The question: at which biaxial strain in its plane does the film height of TaSnSe2S2 (single layer) reach 3.18 Å, within 0.01 Å? Calculations with LDA in VASP 6.6.1 answer it. Only the settings -1.6, -0.8, 0, +0.8 and +1.6 % are open to us.

The starting point is 0 %. There the value is 3.07 Å. The value lies below the target. One point does not fix the direction. So we try -1.6 % next, which gives 3.18 Å. That result is close enough to the target of 3.18 Å. The search stops here.